This brief records a search for the pressure that brings the minimum direct gap of Al2InSb3 (P3m1) to 0.449 eV, to within 0.030 eV, using PBEsol+SOC as implemented in GPAW 26.7.0. The structures used here are those obtained from an earlier relaxation with PBEsol. Only the settings 0, 1.5, 3 and 4.5 GPa are accessible to the calculations.

Starting at 3 GPa, the value obtained is 0.676 eV. A second run is needed to find the direction, the first value being too high. It is made at 1.5 GPa and gives 0.559 eV. The straight line through the previous two results meets the target at about 0.1 GPa. Taking the nearest available setting, 0 GPa, the value obtained is 0.386 eV. Although the target of 0.449 eV lies between the results for the neighbouring settings 0 GPa and 1.5 GPa, neither is within the tolerance. The closest result belongs to 0 GPa, namely 0.386 eV. By linear interpolation, the target would be reached at approximately 0.5 GPa.